Question: which of the 14 crystals that contain nitrogen reaches a density of 6.2 g/cm³, within 0.3 g/cm³? It is answered by calculating one candidate at a time with PET-MAD-S 1.6 in UPET. The table gives the known mean atomic mass of the candidates:

| candidate | mean atomic mass (u) |
|---|---|
| GaIn3Sb3N (Pmm2) | 99.18 |
| HfMo5CN5 (P3m1) | 61.69 |
| TaN (rock salt) | 97.48 |
| TaMo2CN2 (P-6m2) | 68.81 |
| HfAlN2F (P-6m2) | 50.50 |
| Ti4Nb2C3N3 (Pm) | 37.94 |
| NaAsBrN (R3m) | 47.96 |
| V2SiS2N2 (P-6m2) | 31.73 |
| ScAl2GaN4 (Cm) | 28.08 |
| Ti2VCN2 (Immm) | 31.12 |
| WMo5N6 (C2/m) | 62.30 |
| La2Y2N3F3 (Pm) | 55.46 |
| NbMo2N3 (P6_322) | 54.47 |
| ScAlIn2N4 (P3m1) | 44.70 |

Among crystals that contain nitrogen, a higher mean atomic mass has mostly gone with a higher density in earlier results, so the search uses this as a guide.

Candidate one, HfMo5CN5, has a density of 9.8 g/cm³. The result lies above the target, so V2SiS2N2, whose mean atomic mass is lower at 31.73 u, is tried. It gives 4.6 g/cm³. From the last two results, a linear estimate points to a mean atomic mass of about 40.95 u. Of the remaining crystals, Ti4Nb2C3N3, at 37.94 u, is nearest. It gives 6.1 g/cm³. Since this result meets the target within the tolerance, this crystal is the answer.